Finding the thickness of a hydrogen-capped film with (100) faces at which Ge (P4_32_12) reached a chosen electron affinity

The aim of this part was to find the thickness of a hydrogen-capped film with (100) faces at which the electron affinity of Ge (P4_32_12) reached 3.43 eV, within 0.01 eV. To answer this, calculations were run with LAK in VASP. All crystals had first been relaxed with r2SCAN, and these structures were then used for the calculations. The only settings at which runs could be carried out were 5.9, 8.9, 11.9 and 14.8 Å.

The first run, at 8.9 Å, gave 3.51 eV. The value was above the target. Since one run could not show the direction, a second run was made at 14.8 Å, which gave 3.56 eV. The direction was wrong. A run on the other side, at 5.9 Å, gave 3.43 eV. This was within the tolerance of the target, so the search ended.